### Searching films that contain calcium for a given surface energy

In this exercise I search 11 films that contain calcium for a surface energy of 0.939 J/m², within 0.020 J/m², calculating one candidate at a time with PBE in SIESTA. From earlier calculations I already know the mean nearest-neighbour distance of every candidate:

```
candidate         crystal structure    film  mean nearest-neighbour distance (Å)
CaMg2Bi2(11-20)               P-3m1   9.5 Å                                 3.00
CaSc2CO2(100)                I4/mmm   3.9 Å                                 2.10
SrCaPBr(110)                 P4/mmm  12.3 Å                                 2.96
CaS(001)                  rock salt   8.5 Å                                 2.83
CaF2(111)                  fluorite   6.2 Å                                 2.37
CsRb4Ca2As3(100)             I4/mmm   8.2 Å                                 3.30
CaAlSi(11-20)                 P-6m2   8.4 Å                                 2.70
Ca3Au(010)                     Pnma   9.7 Å                                 3.05
Ca2N(11-20)                    R-3m   3.6 Å                                 2.20
Ca2P(11-20)                    R-3m  14.6 Å                                 2.78
CaSi(001)                      Cmcm   3.9 Å                                 2.70
```

For films that contain calcium, a larger mean nearest-neighbour distance has mostly gone with a lower surface energy in earlier results, and this guides my choice. The first candidate is CaSi(001), and its surface energy comes out as 0.904 J/m². Too low. The next candidate should have a smaller mean nearest-neighbour distance, so I pick CaF2(111) (2.37 Å), which gives 0.485 J/m². With CaF2(111) I am further from the target than before, against the rule of thumb. Mean nearest-neighbour distance is not all that matters here, and I keep searching. Since the value is too low, I move to CaSc2CO2(100), whose mean nearest-neighbour distance is smaller at 2.10 Å. The result is 0.935 J/m². With this result I have found the crystal I was looking for.